# Matching a target mean nearest-neighbour distance across crystals that contain germanium

This page follows a search among 11 crystals that contain germanium for a mean nearest-neighbour distance of 2.62 Å, within 0.03 Å. Each candidate gets its own PBEsol calculation in the unnamed code.

The following table gives the mean atomic mass, known in advance, for each candidate.

```
candidate    structure  mean atomic mass (u)
Hf2GeN4         P2_1/m                    69
GeBi2Te2Se2       Imm2                   129
CaCo2Ge2        I4/mmm                    61
FeAg2GeSe4      Pmn2_1                    83
HfSiGe2O8           Pm                    40
HfTi2GeO8         Pmm2                    40
Si6GeSn             Cm                    45
Cr6GeSn          P-3m1                    63
Si2GeSnC2        I-4m2                    45
TiVGe2          P4/mmm                    61
VW2SiGe5            Cm                    90
```

We choose candidates using a trend from earlier results for crystals that contain germanium: where the mean atomic mass is higher, the mean nearest-neighbour distance is mostly larger.

First comes Si6GeSn, with a result of 2.38 Å. The result is too low. Next comes Hf2GeN4, whose mean atomic mass is higher at 69 u, and it yields 1.94 Å. Hf2GeN4 moves the result away from the target, which shows the limits of the mean atomic mass as a guide. Since the value is too low, we try GeBi2Te2Se2, which has a higher mean atomic mass (129 u). It gives 2.76 Å. We need a lower result, so we take VW2SiGe5, with a lower mean atomic mass of 90 u. The calculation gives 2.62 Å. That makes this crystal the one we want, and we stop here.